Sought: a crystal among 8 crystals that contain carbon whose volume per atom is 11.398 Å³, within 0.300 Å³. The volume per atom is obtained with PW91 in SIESTA, for one candidate at a time.

The candidates are listed below together with their known mean atomic mass.

| candidate | mean atomic mass (u) |
|---|---|
| HfC (rock salt) | 95.25 |
| Nb2SnC (P6_3/mmc) | 79.13 |
| ZrHfC2 (R-3m) | 73.43 |
| Ti4CN3 (P4/mmm) | 30.69 |
| SiC (P3m1) | 20.05 |
| Na4Au2TeC (Amm2) | 78.19 |
| TiC (rock salt) | 29.94 |
| Ti3VC2N2 (Cm) | 30.82 |

Earlier results for crystals that contain carbon show that those with a higher mean atomic mass mostly have a larger volume per atom. This was used to guide the choice of candidates.

The calculation for the first candidate, Nb2SnC, yields 16.183 Å³. A crystal with a lower mean atomic mass is required, as the last value is too high. Ti3VC2N2, whose mean atomic mass is 30.82 u, yields 9.676 Å³. The last value lies below the target. Moving to a higher mean atomic mass, ZrHfC2 (73.43 u) is calculated, and 12.856 Å³ is obtained. The search was stopped after three runs. A mean atomic mass between 30.82 u and 73.43 u is expected for the wanted crystal, as inferred from the results collected and from the rule followed in the search. None of the candidates left untried lies in that interval. Of the crystals computed, ZrHfC2 came closest, with 12.856 Å³.